Target for TaGaO4 (Cmc2_1): volume per atom of 12.85 Å³, tolerance 0.03 Å³. The setting varied is biaxial strain in the (010) plane. Calculations use PBE in VASP. The available settings are -2, -1, 0, +1 and +2 %, and no others can be run.

At 0 % the result is 12.97 Å³. As stretching a crystal usually gives it more volume, a value that is too high calls for a step toward -2 %. That run gives 12.70 Å³. Drawing a line through the last two results gives about -0.9 %. At -1 % the result is 12.84 Å³. That meets the target of 12.85 Å³ within tolerance. Search closed after three runs.